Among 9 crystals of space group Cm, which reaches a transverse speed of sound of 2.69 km/s to within 0.04 km/s? Calculations with SevenNet at the SevenNet-l3i5+D3(BJ) level, one crystal at a time, decide it.

Earlier calculations give the volume per atom of each candidate:

| candidate | volume per atom (Å³) |
|---|---|
| ScInO3 | 12.8 |
| AlInS3 | 20.7 |
| Sc2AlGaSe6 | 22.7 |
| Mg7ZnTeSeS6 | 23.5 |
| Mg3Zn2CdTe6 | 31.8 |
| GaIn5Sb3As3 | 30.6 |
| HfTi2Pb3O9 | 13.2 |
| Mg8TeSeS6 | 23.8 |
| GaIn5As6 | 27.6 |

Earlier results for crystals of space group Cm show that those with a larger volume per atom mostly have a lower transverse speed of sound, which guides the choice.

First up is AlInS3: 2.61 km/s. Below the target, hence HfTi2Pb3O9 next, whose volume per atom of 13.2 Å³ is smaller. Result: 2.32 km/s. The result for HfTi2Pb3O9 moved away from the target, against the rule of thumb, so the volume per atom is not all that counts. The search continues. Since the value is too low, we pick ScInO3 with its smaller volume per atom (12.8 Å³) and obtain 2.70 km/s. The target, 2.69 km/s, is met within tolerance, so the search ends with this crystal after three runs.